A scan over the biaxial strain in the (001) plane to reach a wanted minimum direct gap for Hf3PbO8 (Immm)

The question here is at which biaxial strain in the (001) plane the minimum direct gap of Hf3PbO8 (Immm) reaches 2.79 eV, within 0.03 eV. We answer it with TASK calculations in VASP 6.6.1. The crystal structures were relaxed beforehand with r2SCAN. Runs can be done at -3, -2, -1 and 0 %, but not at any setting in between or beyond.

Our starting point is 0 %, which gives 2.39 eV.
The value from the first run, taken at one end of the settings, is too low. Settings on one side are all that is left to try. Next comes -2 %, giving 2.78 eV.
That is close enough to the target of 2.79 eV, so the search ends after two runs.